The aim is to find which of 13 crystals that contain hafnium has a formation energy of -1.231 eV/atom, within 0.100 eV/atom. The formation energy is calculated for one candidate at a time, with PBEsol in CP2K.

For each candidate, the volume per atom is available from earlier calculations. The table that follows gives these values.

<table>
<tr><th>candidate</th><th>structure</th><th>volume per atom (Å³)</th></tr>
<tr><td>Sr2HfTiO6</td><td>I4/m</td><td>12.690</td></tr>
<tr><td>HfZnGa2N4</td><td>I-42m</td><td>12.408</td></tr>
<tr><td>Hf2GeN4</td><td>P2_1/m</td><td>14.531</td></tr>
<tr><td>HfAlTlAs2</td><td>P-4m2</td><td>26.503</td></tr>
<tr><td>HfTiO4</td><td>I4_1md</td><td>11.324</td></tr>
<tr><td>Hf3Rh3Si2Ge</td><td>P-6</td><td>15.681</td></tr>
<tr><td>HfSi3O8</td><td>C2/m</td><td>8.941</td></tr>
<tr><td>ZrHf2TiN4</td><td>P2/m</td><td>11.063</td></tr>
<tr><td>HfSi3GeSnN8</td><td>Pm</td><td>12.815</td></tr>
<tr><td>LuHf</td><td>WC type</td><td>23.946</td></tr>
<tr><td>ZrHfO4</td><td>R-3m</td><td>10.743</td></tr>
<tr><td>HfSi3S8</td><td>C2/m</td><td>17.880</td></tr>
<tr><td>NaLaHf2O6</td><td>P4/mmm</td><td>13.310</td></tr>
</table>

Earlier results for crystals that contain hafnium show that those with a larger volume per atom mostly have a higher formation energy. This guides the choice of candidates.

1. Beginning with ZrHfO4, the calculated formation energy is -3.584 eV/atom.
2. Since the result is too low, Hf3Rh3Si2Ge is chosen next for its larger volume per atom of 15.681 Å³. It yields -1.003 eV/atom.
3. A straight line through the last two results puts the target at a volume per atom of about 15.245 Å³. Of the crystals left, Hf2GeN4 comes nearest (14.531 Å³) and gives -1.205 eV/atom.

This value is within the tolerance. The search thus ends after three runs with this crystal.